We search for the biaxial strain in the (0001) plane that brings the mean nearest-neighbour distance of CrMo3N4 (P-6m2) to 2.102 Å within 0.001 Å, using PBE in VASP. Runs are available at -1.6, -0.8, 0, +0.8 and +1.6 % and at no other setting.

We start at +1.6 % and obtain 2.128 Å. With the value too high, the study turns to the side that the physics favours, because stretching a crystal usually moves its atoms apart. It runs 0 % and obtains 2.115 Å. The last two runs define a straight line that hits the target at about -1.60 %. We calculate at the nearest available setting, -1.6 %, which gives 2.102 Å. The result lies within the tolerance, which ends the search after three runs.